For ZnSiN2 (R3m), the biaxial strain in the (0001) plane is to be found at which the volume per atom comes to 10.64 Å³ ± 0.02 Å³. Each setting is calculated with PBE+D3(BJ) in VASP 6.6.1. We can perform runs at -0.8, 0, +0.8 and +1.6 %, but at no other settings.

Run 1 is made at +1.6 %. It gives 10.77 Å³. So far the result is too high. It is known that stretching a crystal usually gives it more volume. The search therefore continues with 0 %, and the calculation returns 10.51 Å³. From the last two results a linear estimate of +0.80 % follows. The nearest available setting to this is +0.8 %, which gives 10.64 Å³. The deviation from the target is now within the tolerance. The search therefore ends after three runs.